# Finding the biaxial strain in the (11-20) plane that gives InAgAsI (R3m) a set volume per atom

We want the biaxial strain in the (11-20) plane at which the volume per atom of InAgAsI (R3m) reaches 29.3 Å³, within 0.1 Å³. LDA calculations in VASP answer this. Our data set gives results at -4.5, -3, -1.5 and 0 % only.

We start at 0 %. The result is 29.8 Å³. Physics points the way here: stretching a crystal usually gives it more volume. With the value too high, we pick −3 %. The result is 28.9 Å³. The linear estimate from the last two runs is about −1.7 %. The nearest setting we can use is −1.5 %. The result is 29.3 Å³. This lies within the tolerance of the target, so the search ends.